**Screening of crystals that contain niobium for elastic constant C44**

Calculations with PET-OMat-S in UPET 0.3.1, made for one candidate at a time, are used to identify which of 10 crystals that contain niobium has an elastic constant C44 of 29.38 GPa, within 2.00 GPa. Known from earlier calculations, the volume per atom of the candidates is as follows.

| candidate | structure | volume per atom (Å³) |
|---|---|---|
| Nb2AlAsS4 | P-3m1 | 19.100 |
| Nb4Sn3 | I4/mmm | 19.917 |
| Nb2Co3Ru | P6_3/mmc | 13.377 |
| TiNbAl2Cu4 | P4/mmm | 13.912 |
| NbW4C5 | I4/mmm | 10.709 |
| TiNb4Ru5 | P4/mmm | 15.789 |
| TaNb2 | cubic Laves | 18.899 |
| NbGe2B | P3m1 | 17.449 |
| Nb3Co | Pm-3n | 16.498 |
| NbAlCoNi | P4mm | 13.040 |

Among crystals that contain niobium, a larger volume per atom has mostly gone with a lower elastic constant C44 in earlier results. The choice of candidate follows this.

The first candidate is Nb2Co3Ru, with a calculated elastic constant C44 of 69.70 GPa. This is too high, so a crystal with a larger volume per atom comes next: NbGe2B, whose volume per atom is 17.449 Å³. It gives 29.96 GPa. This crystal is therefore the one sought, and the search ends.